## Determination of the strain along [100] under uniaxial stress at which GaInSbAs (Pmm2) attains a prescribed transverse strain

It is asked at which strain along [100] under uniaxial stress the transverse strain of GaInSbAs (Pmm2) reaches 0.561 %, within 0.070 %. The question is answered by calculations with PET-OMAD-S in UPET. The settings open to calculation are restricted to -2.4, -1.2, +1.2 and +2.4 %.

The starting point is -1.2 %, for which 0.341 % is found. The value obtained so far is too low. Since a crystal that is stretched in one direction usually shrinks across it, the next run is made at -2.4 %, which gives 0.692 %. No setting meets the tolerance. The settings -2.4 % and -1.2 % are neighbours, and their results enclose the target of 0.561 % without either coming close enough. Of the two, -2.4 % comes closest, giving 0.692 %. Interpolating linearly between them, the target would be reached at about -2.0 %.